Question: which of 9 crystals that contain potassium has a band gap of 0.8 eV, within 0.1 eV? We calculate the band gap with LDA in Quantum ESPRESSO 7.5, one candidate at a time. All structures were first relaxed with PBE. The calculations here then started from them. The mean atomic mass of every candidate is already known:

```
candidate	structure	mean atomic mass (u)
KNO3	R3m	20.22
KLiTa2O6	R3	50.39
K2SnCl6	P4/mnc	45.51
RbK3Te4Se	Imm2	88.01
KZnF3	cubic perovskite	32.29
K2SnCl6	Fm-3m	45.51
KLiTe	P4/nmm	57.88
KFe2Hg9	P6/mmm	163.01
K2PtC2	P-3m1	59.46
```

Earlier results for crystals that contain potassium show that those with a higher mean atomic mass mostly have a smaller band gap. That guides the choice here. First candidate: K2SnCl6 (P4/mnc). Its band gap comes out at 2.4 eV. Since that is too high, we pick a crystal with a higher mean atomic mass, namely RbK3Te4Se at 88.01 u. It gives 0.9 eV. This is the crystal that was sought, with a value matching 0.8 eV.